The aim is to find, among 12 crystals that contain gallium, one with a band gap of 1.7 eV within 0.1 eV. Candidates are calculated one after the other with WC in FLEUR MaX-R8.1. Structural relaxation was done separately, with r2SCAN, before these calculations. The table below gives the known mean atomic mass of every candidate.

| candidate | mean atomic mass (u) |
|---|---|
| HfTi5Ga4 (P4/m) | 69.7 |
| Ga3As2P (Cm) | 65.0 |
| AlGa3P4 (P-43m) | 45.0 |
| Sc2GaN3 (I4/mmm) | 33.6 |
| Ga2S3 (Cc) | 47.1 |
| Ga2TeS (P4/mmm) | 74.8 |
| Ga3Fe (P4_2/mnm) | 66.3 |
| Al3GaSb2As2 (Pm) | 68.0 |
| AlGa2Sb3 (P3m1) | 88.6 |
| YScGa2N4 (I-4) | 41.2 |
| Sr2GaSbO6 (Fm-3m) | 46.3 |
| YGaN2 (R-3m) | 46.7 |

Among crystals that contain gallium, a higher mean atomic mass has mostly gone with a smaller band gap in earlier results, and the search uses this as a guide.

The search begins with Ga2TeS. Its band gap is 0.0 eV. This is too low, so a crystal with a lower mean atomic mass is next: YScGa2N4, with a mean atomic mass of 41.2 u. It gives 2.4 eV. A linear estimate from the last two results places the target near a mean atomic mass of 51.0 u. The closest remaining candidate is Ga2S3, at 47.1 u, with 1.7 eV. This result lies within the tolerance, so this crystal is the one looked for.